Among 12 crystals that contain carbon, an effective electron mass of 0.305 mₑ (tolerance 0.030 mₑ) is sought. Each candidate is calculated in turn with PBE using GPAW.

Candidates and their minimum direct gap, from prior calculations:

```
candidate,structure,minimum direct gap (eV)
Al2CS,P3m1,2.2
SiSnC2,I-42d,1.3
HfTiC2,P6_3mc,0.7
Si2Ge3C5,Cm,1.1
SiC3O8,P3m1,2.1
GeSnC2,P3m1,1.3
Li2CN2,I4/mmm,3.7
Ge3Pb2C5,C2,1.0
AlAuC2N4,C2/m,2.7
TiSiCO6,P2,3.7
HfSi4C5,R3m,1.5
NbAlC2,P6_3mc,1.2
```

The choice follows a trend seen in earlier results for crystals that contain carbon: where the minimum direct gap is larger, the effective electron mass is mostly larger.

Run 1 is HfSi4C5. Its effective electron mass is 0.714 mₑ.

The value is above the target, so Ge3Pb2C5 comes next. Its minimum direct gap, 1.0 eV, is smaller, and its result is 0.107 mₑ.

Linear estimate: minimum direct gap about 1.2 eV. Nearest remaining candidate: NbAlC2, at 1.2 eV. Result: 0.511 mₑ.

The straight line through the last two results reaches the target at a minimum direct gap of about 1.1 eV, and Si2Ge3C5 (1.1 eV) is closest among those left. It gives 0.334 mₑ.

This crystal meets the criterion, so no further candidates are checked.